The aim of this search is to find the biaxial strain in the (001) plane at which the volume per atom of TaW6 (C2/m) reaches 16.017 Å³, within 0.030 Å³. Each setting is checked by a calculation with GFN1-xTB in tblite. No runs can be made between the listed settings, which are -3.6, -2.4, -1.2 and 0 %.

A first calculation at 0 % yields 16.592 Å³. The value obtained so far is too high. Because stretching a crystal usually gives it more volume, the search moves to −2.4 %, which gives 16.200 Å³. A linear estimate based on the last two runs gives about −3.5 %, and the run at the nearest available setting, −3.6 %, results in 16.034 Å³. This meets the target within the allowed tolerance, and the search ends with three runs in total.